Ga6SbAs3P2 (Cm): the share of Ga replaced by Al required for a given volume per atom

What share of Ga replaced by Al brings the volume per atom of Ga6SbAs3P2 (Cm) to 23.023 Å³, within 0.008 Å³? This was settled by calculations with r2SCAN, using VASP. The answer has to be looked for among 0, 33.3, 50, 83.3 and 100 %, since runs are possible at these settings only.

The search was started at 100 %, where 23.041 Å³ was obtained. Since the first run already used an extreme setting and its value came out too high, the search could only continue in one direction. The next run was made at 50 %, which gave 22.915 Å³. Between 50 % and 100 % the target is passed, so the next run was placed at 83.3 %, which gave 23.020 Å³. This agrees with the target of 23.023 Å³ within the tolerance. In total, three runs were made.